Searching crystals that contain indium for a target band gap

Using the unnamed code with PBEsol, we go through 12 crystals that contain indium, one at a time, to find a band gap of 0.4 eV within 0.1 eV. Here is the mean nearest-neighbour distance of each candidate, as found in earlier calculations.

| candidate | mean nearest-neighbour distance (Å) |
|---|---|
| Al5InP6 (P3m1) | 2.383 |
| GaIn4Sb5 (R3m) | 2.769 |
| In6SbAs5 (P3m1) | 2.647 |
| In2Au2SnSb (R3m) | 2.846 |
| InNi3 (P6_3/mmc) | 2.513 |
| LaScIn2O6 (P-6m2) | 2.165 |
| AlIn2As2P (Cm) | 2.458 |
| CrInO3 (Pnma) | 2.010 |
| Li2In4Bi2SeS3 (C2) | 2.543 |
| Al2GaInN4 (I-4) | 1.934 |
| InAgAu2Sn2 (Immm) | 2.848 |
| AlGaIn2AsP3 (P1) | 2.421 |

Earlier results give us a hint for crystals that contain indium. Those whose mean nearest-neighbour distance is larger mostly have a band gap that is smaller, so we pick candidates with that in mind. For AlGaIn2AsP3, the first candidate, we obtain 0.9 eV. With the result above the target, the next choice is In6SbAs5, which has a larger mean nearest-neighbour distance of 2.647 Å. Its result is 0.0 eV. Drawing a straight line through the two latest results suggests a mean nearest-neighbour distance of about 2.547 Å. The closest remaining candidate is Li2In4Bi2SeS3 (2.543 Å), which gives 0.0 eV. The value falls short, so we look for a smaller mean nearest-neighbour distance. AlIn2As2P has 2.458 Å and gives 0.6 eV. The last two results, joined by a straight line, call for a mean nearest-neighbour distance of about 2.486 Å. We take InNi3, the nearest remaining match at 2.513 Å, and get 0.0 eV. This search ends without a hit. The guiding rule, together with the five runs made, suggests a mean nearest-neighbour distance somewhere from 2.458 Å to 2.513 Å, yet every candidate left to try sits outside that range. The nearest value came from AlIn2As2P, at 0.6 eV.